At which biaxial strain in the (001) plane does the volume per atom of TiSi (rock salt) come to 16.223 Å³? The tolerance is 0.030 Å³. Runs are done with PBE in GPAW 26.7.0. Calculations can be done for -1.5, -1, -0.5 and 0 % and for no other settings.

Run 1, at -1.5 %: 16.134 Å³. Current value: too low. Since stretching a crystal usually gives it more volume, the search moves toward -1 %. The run at -1 % gives 16.271 Å³. The target 16.223 Å³ lies between the results for -1.5 % and -1 %. These two are neighbours among the available settings. Both results are outside the tolerance. The closest is -1 %, at 16.271 Å³. Linear interpolation puts the target at about -1.18 %.